## The in-plane stress of ZrBrN (Pmmn) as a function of biaxial strain in the (001) plane

To pin down the biaxial strain in the (001) plane at which ZrBrN (Pmmn) had an in-plane stress of −1.5 GPa, within 0.3 GPa, a series of MACE-MPA-0+D3(BJ) runs was made in MACE. Only a fixed set of settings was available for the simulations: -1.6, -0.8, +0.8 and +1.6 %.

A first calculation at +0.8 % yielded 1.3 GPa. With the current value too high, the search drew on a basic fact: more stretching needs more tensile stress. Following it, the next run was made at −0.8 % and gave −1.4 GPa. The value was within the tolerance of the target, which ended the search after two runs.